This section searches for the biaxial strain in the (001) plane that gives Ti2Al3Co3 (P-4m2) an in-plane stress of 2.0 GPa, with a tolerance of 0.2 GPa. All runs use PBE, as implemented in VASP. The available settings are limited to -1.5, -0.75, +0.75 and +1.5 %.

The search begins at -0.75 %, with a result of -1.6 GPa. It is known that more stretching needs more tensile stress. With the value so far too low, the search moves to +0.75 %, which yields 1.4 GPa. The target is not yet reached in this direction. At +1.5 %, further on, the value is 2.4 GPa. No setting meets the target. The target lies between the results for the neighbouring settings +0.75 % and +1.5 %, but neither is within the tolerance. The closest is +1.5 %, with 2.4 GPa. Linear interpolation between the two results reaches 2.0 GPa at about +1.20 %.